For HfTaMoC3 (P-3m1), I searched for the pressure that gives a lattice parameter c of 15.3934 Å within 0.0100 Å, using calculations with PBEsol in GPAW 26.7.0. Only 0, 5, 10, 15 and 20 GPa could be used as settings in my runs.

I started at 15 GPa and got 15.1728 Å. The value so far was too low. Since pressure usually shortens the lattice parameters, I moved to 10 GPa, which gave 15.2411 Å. I drew a straight line through my last two results, which crosses the target near −1.1 GPa. The nearest setting available was 0 GPa, giving 15.3901 Å. That is close enough to the target of 15.3934 Å, and the search ended after three runs.